### Finding the biaxial strain in the (001) plane that gives Ni7PdSiGe7 (Pm) a desired density

For Ni7PdSiGe7 (Pm), we searched for the biaxial strain in the (001) plane that brings the density to 7.96 g/cm³, allowing a deviation of 0.01 g/cm³, using PBE as implemented in VASP 6.6.1. Runs are available at -1.6, -0.8, 0, +0.8 and +1.6 % and at no other settings.

Our first calculation was done at +0.8 %. It yields 7.80 g/cm³.

The value so far is too low. Since stretching a crystal usually lowers its density, the next run moved to 0 %, which gave 7.86 g/cm³.

The linear estimate based on the last two runs is about -1.33 %. Running at -1.6 %, the nearest setting on offer, gives 7.97 g/cm³.

This is within the tolerance of the target value, so the search ends here after three runs.